## Which thickness of a film with (001) faces gives VSi2 (Fddd) the wanted density of states near the Fermi level

Target: a density of states near the Fermi level of 0.722 states/eV per atom, within 0.020 states/eV per atom, for VSi2 (Fddd). Setting varied: thickness of a film with (001) faces. Method: PBEsol in VASP. The crystal structures were relaxed beforehand with LDA. The accessible settings are limited to 6.2, 8.3, 10.4 and 12.5 Å.

The search starts at 8.3 Å, which gives 0.849 states/eV per atom. The value lies above the target. With one point the direction is unknown, so a second run follows at 12.5 Å, giving 0.726 states/eV per atom. The result lies close enough to 0.722 states/eV per atom, within the tolerance, and the search is complete.